### Tuning the lattice parameter b of TaSnS4 (single layer) through the share of S replaced by Se

This search aims to find the share of S replaced by Se at which TaSnS4 (single layer) attains a lattice parameter b of 6.68 Å, to within 0.01 Å, using PBEsol calculations in VASP 6.6.1. Only the settings 0, 25, 62.5, 87.5 and 100 % were available for the calculations, and any answer must be drawn from them.

A first calculation at 25 % gives 6.53 Å. The result lies below the target, and with only one run the direction is unknown, so a second run follows at 87.5 %, giving 6.72 Å. A straight line through the last two runs reaches the target at about 74 %. The nearest available setting is 62.5 %, which gives 6.66 Å. The target of 6.68 Å falls between the results for 62.5 % and 87.5 %, and since no setting lies between these two, the search stops here without success. Of the pair, 62.5 % comes closest, at 6.66 Å. A linear estimate between the two gives about 71 %.